Calculations with MACE-MPA-0 in MACE 0.3.16 were used to determine the biaxial strain in the (001) plane at which the density of TiSi2 (Fddd) reaches 3.88 g/cm³, within 0.01 g/cm³. No settings other than 0, +1.2, +2.4 and +3.6 % were considered in the calculations.

The value obtained in the first run, at 0 %, is 4.11 g/cm³. The next run used +1.2 %, which gave 4.04 g/cm³. This setting was chosen on the side indicated by physics, since stretching a crystal usually lowers its density and the preceding value was too high. By a linear estimate from the last two runs, the target lies at about +3.9 %. The run is made at the nearest available setting, +3.6 %, and gives 3.89 g/cm³. The deviation from the target is within the tolerance. The search was therefore closed.